The question was at which pressure the lattice parameter a of SiO2 (P6_222) would be 4.962 Å, with a tolerance of 0.007 Å. It was answered by runs with PBE in Quantum ESPRESSO 7.5. The runs were restricted to the following settings: 0, 2.5, 5 and 10 GPa.

At 0 GPa, the starting point, the result was 5.107 Å. It was known that pressure usually shortens the lattice parameters. As the value was too high, 2.5 GPa was chosen next, and it gave 5.071 Å.

A straight line through the last two runs reached the target at about 10.1 GPa. The nearest available setting, 10 GPa, gave 4.962 Å. The result lay within the tolerance around the target of 4.962 Å, so no further run was made.

All runs were recorded in the table below, in the order in which they were carried out.

| pressure (GPa) | a (Å) |
|---|---|
| 0 | 5.107 |
| 2.5 | 5.071 |
| 10 | 4.962 |